The aim is to find, among 11 crystals of space group P3m1, a crystal whose c-axis Drude plasma energy is 7.90 eV within 0.10 eV. We use r2SCAN in the unnamed plane-wave code and calculate one candidate at a time.

The table below lists the Fermi velocity of each candidate, taken from earlier calculations.

| candidate | mean Fermi velocity (×10⁵ m/s) |
|---|---|
| ZrWSi | 4.05 |
| TiTaC | 2.88 |
| Cu2AgRu | 4.48 |
| TiWSi | 2.35 |
| CuAuPd2 | 4.58 |
| WMoSiC | 4.60 |
| Ti2AlPt | 2.71 |
| HfWSi | 3.43 |
| TaWN | 6.30 |
| NbWSiC | 3.02 |
| NbVN2 | 2.83 |

Earlier results for crystals of space group P3m1 show that those with a higher Fermi velocity mostly have a higher c-axis Drude plasma energy. This guides the choice of candidates.

1. The first candidate is TiWSi, and its c-axis Drude plasma energy comes out as 2.29 eV.
2. That falls short. A crystal with a higher Fermi velocity is next, namely TaWN at 6.30 ×10⁵ m/s, giving 7.94 eV.

So this is the crystal that matches the target of 7.90 eV, and the search ends.